For 12 crystals of space group Fmm2, the minimum direct gap is not yet known. The crystal that reaches 4.4 eV, within 0.1 eV, is located by calculating the candidates successively with LDA in CP2K.

The following table gives the mean atomic mass of every candidate, which is available beforehand:

```
candidate     mean atomic mass (u)
BN                            12.4
Si3CO8                        18.7
Na4Mg2SeS3                    31.6
ZrSi3O8                       25.3
Cs2Ga2Br3Cl3                  75.1
B8AsN7                        16.2
AlB2N3                        15.1
Cs2Al2Br3Cl3                  66.6
B8SbN7                        19.1
Cs2In2Br3Cl3                  84.2
MgCu2SiSe2S2                  50.2
Mg2Zn2Te3Se                   80.1
```

Within crystals of space group Fmm2, earlier calculations show that a smaller minimum direct gap mostly accompanies a higher mean atomic mass. Candidates are chosen with this in mind.

1. Starting with Na4Mg2SeS3, one obtains a minimum direct gap of 2.4 eV.
2. Since the value is too low, BN is calculated next, its mean atomic mass (12.4 u) being lower. The result is 4.4 eV.

Its value lies within the tolerance, and this crystal is accordingly the one that was sought. The search required two runs.